### Tuning the band gap of TlI (single layer) by biaxial strain in its plane

I wanted to know at which biaxial strain in its plane the band gap of TlI (single layer) reaches 2.874 eV, within 0.008 eV. I answered this with calculations using PBE in GPAW 26.7.0. The crystal structures come from an earlier relaxation with r2SCAN. My runs can be set up at 0, +1.5, +3 and +4.5 % and nowhere else.

The first run, at 0 %, gives 2.808 eV. My first run used a setting at one end of the range, and its value came out too low. That leaves only the settings on one side, so I ran +1.5 % next. It gives 2.872 eV. This is within the tolerance, so I ended the search here.